The target is a lattice parameter a of 5.08 Å for CaZn5 (P6/mmm), with an accepted deviation of 0.01 Å. The required share of Zn replaced by Cu is found from a series of vdW-DF-cx calculations in SIESTA. Calculations can be performed only at 0, 40, 60, 80 and 100 %.

The first run is made at 0 % and gives 5.26 Å.

The first run was made at the extreme setting of the range, and the value obtained there was too high. Only settings on one side remain, so 60 % is run next. It gives 5.11 Å.

A straight line through the last two runs reaches the target at about 72 %. The nearest available setting, 80 %, is used next and gives 5.08 Å.

The search therefore ends, the target of 5.08 Å having been reached within the tolerance after three runs.